Target in-plane Young's modulus: a search over sheets that contain hafnium

Among 10 sheets that contain hafnium, which reaches an in-plane Young's modulus of 68 N/m to within 1 N/m? Calculations with SevenNet at the SevenNet-l3i5 level, one crystal at a time, decide it.

The mean nearest-neighbour distance of each candidate is known from earlier calculations and listed below.

```
candidate   mean nearest-neighbour distance (Å)
HfO2                                       2.11
HfTeSe                                     2.75
HfSe2                                      2.69
ZrHf2Se6                                   2.69
ZrHf2SeS5                                  2.57
ZrHf2Se4S2                                 2.61
HfS2                                       2.55
ZrHf2S6                                    2.56
ZrHf2Se3S3                                 2.60
Hf3SnS8                                    2.56
```

The choice is guided by earlier results for sheets that contain hafnium: where the mean nearest-neighbour distance is larger, the in-plane Young's modulus is mostly lower.

For Hf3SnS8, the first candidate, the result is 59 N/m. Too low. Next is HfS2, with the smaller mean nearest-neighbour distance of 2.55 Å, giving 68 N/m. This lies close enough to the target of 68 N/m, which makes this crystal the answer.